# Tuning the density of CdPbTeSe (R3m) through the pressure

The aim of this part of the work was to locate the pressure for which the density of CdPbTeSe (R3m) equals 8.12 g/cm³ within a tolerance of 0.04 g/cm³. The calculations were carried out with MACE-MPA-0 in MACE 0.3.16. Since runs are possible only at 0, 1.5, 3, 4.5 and 6 GPa, the answer is restricted to these values.

We began at 0 GPa, where the calculation yields 7.43 g/cm³.

It is known that pressure raises the density. As the current result was too low, this pointed to 1.5 GPa as the next setting, and the run there gave 7.69 g/cm³.

A straight line through the last two results reaches the target at about 4.0 GPa. The nearest available setting is 4.5 GPa, which gives 8.09 g/cm³.

This value lies within the tolerance, so the search was complete after three runs.